Among 13 crystals of the Cu3Au type, one with a density of 6.1 g/cm³, within 0.5 g/cm³, is sought. Calculations with PBEsol+D3(BJ) in GPAW are run one candidate at a time. The candidates and their known mean atomic masses are listed below.

| candidate | mean atomic mass (u) |
|---|---|
| Ni3Pt | 92.79 |
| Ti3Sn | 65.58 |
| Fe3Ge | 60.04 |
| Al3Cu | 36.12 |
| Rh3Ir | 125.24 |
| Ni3Si | 51.04 |
| Ti3Nb | 59.13 |
| CuAu3 | 163.61 |
| Cu3Pt | 96.43 |
| Co3W | 90.16 |
| MnPt3 | 160.04 |
| AlCu3 | 54.41 |
| Ag3Au | 130.15 |

Among crystals of the Cu3Au type, a higher mean atomic mass mostly goes with a higher density. This follows from earlier results and guides the search. We start with CuAu3, which gives 17.7 g/cm³. Too high. A crystal with a lower mean atomic mass is next. Ti3Nb has 59.13 u and gives 6.1 g/cm³. The value fits the target within the tolerance. The search ends after two runs.